The target was an elastic constant C11 of 183.75 GPa, within 9.00 GPa, and the candidates were 8 crystals with the antifluorite structure. I calculated them one at a time with optB86b-vdW in VASP. For each candidate, the volume per atom from earlier calculations is shown in the table.

```
candidate,volume per atom (Å³)
Rh2As,15.505
Ga2Au,19.338
Rh2Sb,18.042
Ga2Pt,17.677
Al2Ru,16.634
Al2Cu,15.928
Al2Ni,15.092
Co2P,11.261
```

For crystals with the antifluorite structure, a larger volume per atom had mostly gone with a lower elastic constant C11 in earlier results. I chose candidates with that in mind.

My first pick was Ga2Pt, with a result of 137.51 GPa. That was too low, so I took a crystal with a smaller volume per atom next: Al2Ru, with a volume per atom of 16.634 Å³. It gave 185.65 GPa. That was within the tolerance of the target, so this crystal was the one I was looking for.